A target net spin moment per atom among crystals that contain iron

This search runs through 9 crystals that contain iron one by one. It stops at a net spin moment per atom of 1.538 μB, within 0.030 μB. All calculations use rSCAN in VASP 6.6.1. All crystal structures come from an earlier relaxation with PBE. Each candidate has a density of states near the Fermi level from earlier calculations. These are listed below.

| candidate | structure | DOS within 0.2 eV of the Fermi level (states/eV per atom) |
|---|---|---|
| La2AlFeO6 | P4/mmm | 0.108 |
| MnFeNi3Pd3 | P4mm | 0.559 |
| FeCoPd2 | Cmmm | 0.694 |
| Fe3Mo3Ge2 | Pmmm | 0.626 |
| MnFeCo2Ni4 | Pmm2 | 0.658 |
| FeNi | CsCl type | 1.302 |
| FeCoPt2 | Cmmm | 0.639 |
| FeCoNi2 | Cmmm | 0.627 |
| FePd3 | Cu3Au type | 0.618 |

For crystals that contain iron, density of states near the Fermi level and net spin moment per atom tend to rise together. Earlier results show a higher density of states near the Fermi level mostly paired with a larger net spin moment per atom. This steers the choice.

MnFeCo2Ni4 is calculated first. It gives 1.579 μB.

Too high. FeCoNi2, with a lower density of states near the Fermi level of 0.627 states/eV per atom, comes next. It yields 1.540 μB.

This crystal meets the target of 1.538 μB. The search stops.